Which share of Nb replaced by V gives Nb2O5 (C2/c) a lattice parameter b of 4.8690 Å? A deviation of up to 0.0010 Å is accepted. The lattice parameter b is calculated with r2SCAN+D3(BJ)-ATM+SOC in the unnamed code. Only 0, 5, 8.33 and 12.5 % are open to calculation.

We start at 0 % and get 4.8802 Å. The result is too high, and the first run sat at the edge of the range. So only one direction is left. Running 8.33 % gives 4.8610 Å. The linear estimate from the last two runs is about 4.9 %. We take 5 %, the nearest available, and obtain 4.8683 Å. That is within the tolerance, so no further run is needed. Total: three runs.